Which of 10 crystals of space group P-3m1 that contain selenium has a minimum direct gap of 1.0 eV, within 0.1 eV? We calculate the minimum direct gap one candidate at a time with optB88-vdW in CP2K. The table below lists the mean nearest-neighbour distance for each candidate, as known from earlier calculations.

```
candidate	mean nearest-neighbour distance (Å)
Sn3Se2S4	2.6841
HfSnSe4	2.7255
SnSeS	2.6912
Mo2Se3S	2.5249
WMoSe4	2.5607
GeSn2Te2Se	3.0787
Zr3HfSe8	2.6930
Hf5Se8S2	2.6519
WSeS	2.4726
GaInSe2	2.6092
```

Among crystals of space group P-3m1 that contain selenium, a larger mean nearest-neighbour distance has mostly gone with a smaller minimum direct gap in earlier results, and the search uses this as a guide.

For Hf5Se8S2, the first candidate, the result is 1.3 eV. With the result too high, we turn to HfSnSe4, which has a larger mean nearest-neighbour distance (2.7255 Å). Result: 1.0 eV. Here the search ends, since this is the crystal that was looked for.